Question: at which share of V replaced by Ti does VO2 (P4_2/mnm) reach a lattice parameter c of 2.970 Å, to within 0.003 Å? The answer comes from SevenNet-l3i5 calculations run in SevenNet 0.13.0. The available runs cover 0, 25, 50, 75 and 100 %, and nothing in between or beyond.

We start at 25 %, which gives 3.018 Å. The target is lower than that, but one point isn't enough to know which way to go. A run at 0 % gives 3.039 Å. Going by a straight line through the last two runs, the target should be at about 82 %. Running at the nearest setting, 75 %, gives 2.978 Å. The direction was right, the distance not yet. The next run, at 100 %, gives 2.970 Å. It is within the tolerance, so the search is done after four runs.